Volume per atom of SrCN2 (R-3m) as a function of pressure

The pressure at which the volume per atom of SrCN2 (R-3m) equals 15.7 Å³, to within 0.1 Å³, is found by calculations in UPET with PET-OMat-S. The set of settings for which results can be obtained is limited to 0, 2, 4, 6 and 8 GPa.

The search begins at 0 GPa, where the value is 17.7 Å³. The value so far is too high. Since pressure lowers the volume per atom, the next run uses 2 GPa. It gives 17.0 Å³. A straight line through the last two runs reaches the target at about 5.7 GPa. The nearest available setting is 6 GPa, which gives 16.1 Å³. Fitting a straight line to the last two runs gives roughly 7.8 GPa. The closest setting is 8 GPa, where the value is 15.7 Å³. This meets the target 15.7 Å³ within the tolerance. The search ends, having taken four runs.